Here the question is at what biaxial strain in the (100) plane the density of BaSr2Ti3O9 (P4/mmm) comes to 5.519 g/cm³ within 0.006 g/cm³, and it is answered by PBEsol calculations run in GPAW. At -0.5, 0, +0.5 and +1 %, and at no other setting, runs could be performed.

Starting at 0 %, the calculation yields 5.486 g/cm³. So far the result is too low, and stretching a crystal usually lowers its density. The search therefore moves to -0.5 %, where the value is 5.523 g/cm³. This lies within the tolerance, so the search ends here. Between the runs, interpolation gives about -0.446 % as the setting for exactly 5.519 g/cm³.